# Searching among sheets that contain hafnium for a prescribed ionisation energy

This search targets an ionisation energy of 6.092 eV, within 0.030 eV, among 12 sheets that contain hafnium. Each candidate is calculated separately with PBE+D3(BJ) in VASP.

The candidates and their mean nearest-neighbour distance, as obtained in earlier calculations, are:

| candidate | form | mean nearest-neighbour distance (Å) |
|---|---|---|
| ZrHf2S6 | 4 layers | 2.5394 |
| ZrHf2Se6 | single layer | 2.6709 |
| Hf2SnSe3S3 | 2 layers | 2.5902 |
| Hf3Te2SeS3 | single layer | 2.6284 |
| Hf3TiS8 | single layer | 2.4858 |
| Hf2TiSnS8 | 2 layers | 2.4912 |
| ZrHf2TiS8 | single layer | 2.4954 |
| ZrHf2Se4S2 | 2 layers | 2.5964 |
| Hf3TiSe7S | single layer | 2.5521 |
| Zr2HfSe6 | single layer | 2.6760 |
| Hf3SeS5 | 3 layers | 2.5500 |
| HfPtS4 | 3 layers | 2.4314 |

Guided by earlier results for sheets that contain hafnium, in which the ionisation energy is mostly lower where the mean nearest-neighbour distance is larger, the search proceeds accordingly.

1. For Hf3Te2SeS3, the first candidate, the ionisation energy comes out as 4.863 eV.
2. Since the value lies below the target, we choose Hf3TiS8, a crystal with a smaller mean nearest-neighbour distance (2.4858 Å). It returns 6.181 eV.
3. Linear estimation gives a mean nearest-neighbour distance of about 2.4954 Å for the target. Among the candidates left, ZrHf2TiS8 lies nearest at 2.4954 Å, and its result is 6.182 eV.
4. The result for ZrHf2TiS8 moved away from the target, against the rule of thumb, so mean nearest-neighbour distance does not account for everything. Since the value lies above the target, we choose Hf3SeS5, a crystal with a larger mean nearest-neighbour distance (2.5500 Å). It returns 6.110 eV.

This is the crystal sought, and the search ends after four runs.